On the choice of number of layers that gives Al2TeSe (R3m) a desired minimum direct gap

The question here is at which number of layers the minimum direct gap of Al2TeSe (R3m) reaches 1.61 eV, within 0.03 eV, and calculations with PBE+D3(BJ) in VASP 6.6.1 are used to answer it. The calculations, however, can be carried out only at the settings 1, 2, 3 and 4 layers, and the answer must therefore be sought among these values.

At 2 layers, the starting point, the result is 1.77 eV. Being too high, this calls for a change of setting, but its direction cannot be told from one run. A second run at 3 layers gives 1.59 eV. This lies within the tolerance, and the search ends here.